Which of 10 crystals with the rock-salt structure has a Debye temperature of 223.2 K, within 10.0 K? The Debye temperature is calculated for one candidate at a time, with SevenNet-l3i5 in SevenNet. Each candidate is listed here with its mean atomic mass, which needs no new calculation.

| candidate | mean atomic mass (u) |
|---|---|
| GdBi | 183.12 |
| SrS | 59.84 |
| TaC | 96.48 |
| PbTe | 167.40 |
| LuS | 103.52 |
| LuN | 94.49 |
| YSe | 83.94 |
| CdO | 64.20 |
| InP | 72.90 |
| SnS | 75.38 |

Earlier results for crystals with the rock-salt structure show that those with a higher mean atomic mass mostly have a lower Debye temperature. This guides the choice of candidates.

The first candidate is PbTe, and its Debye temperature comes out as 166.5 K.

The value falls short of the target, so the next choice is LuS, whose mean atomic mass is lower at 103.52 u. Its result is 228.8 K.

This is the crystal that was sought, and no further candidates need to be checked.